The task here is to find the biaxial strain in the (0001) plane at which the volume per atom of BaAlGe (P-6m2) comes to 28.4 Å³, within 0.1 Å³. We answer it by calculation with PET-OMAD-S in UPET. Only a discrete set of settings can be examined here, namely 0, +0.75, +1.5 and +2.25 %.

The first run, at 0 %, gives 27.5 Å³. The value so far is too low. Since stretching a crystal usually gives it more volume, the next setting lies on the side that corrects this, and it is +1.5 %. It gives 28.1 Å³. A straight line through the last two points meets the target at about +2.25 %. The nearest available setting, +2.25 %, yields 28.4 Å³. That is within the tolerance, and the search stops here.